# Locating a prescribed maximum zone-centre phonon frequency without LO shift among crystals that contain lead

A search was undertaken among 9 crystals that contain lead for a maximum zone-centre phonon frequency without LO shift of 644 cm⁻¹, within 20 cm⁻¹. Candidates are treated individually, with r2SCAN in the unnamed code. The mean nearest-neighbour distance of each candidate is known from earlier calculations and is listed below.

| candidate | mean nearest-neighbour distance (Å) |
|---|---|
| CdPbO3 (R-3) | 2.1675 |
| Ba2SnPbO6 (Fm-3m) | 2.2509 |
| ZrTi2Pb3O9 (Cm) | 2.0058 |
| TaPb2BiO6 (I4/m) | 2.1498 |
| ZrHfPb2O6 (P4/mmm) | 2.2402 |
| Pb6TeSe5 (P3m1) | 3.0346 |
| Lu3PbS4 (Pm-3m) | 2.7636 |
| PbF3 (Fm-3m) | 2.1223 |
| Ag2PbO2 (I4_1/amd) | 2.1650 |

For crystals that contain lead, a larger mean nearest-neighbour distance has mostly been accompanied by a lower maximum zone-centre phonon frequency without LO shift in earlier results. This relation is used to direct the search. The search started from TaPb2BiO6, for which the calculated maximum zone-centre phonon frequency without LO shift is 777 cm⁻¹. As the value is too high, the search moved to a larger mean nearest-neighbour distance, taking Ba2SnPbO6 (2.2509 Å). The outcome was 713 cm⁻¹. The last result is too high, so a crystal with a larger mean nearest-neighbour distance was taken next: Lu3PbS4, with a mean nearest-neighbour distance of 2.7636 Å. It gave 242 cm⁻¹. The search has concluded without a match. On the basis of the results so far and the rule that guided the search, the wanted crystal should have a mean nearest-neighbour distance between 2.2509 Å and 2.7636 Å, but none of the untried candidates falls in that interval. The closest result was that of Ba2SnPbO6, at 713 cm⁻¹.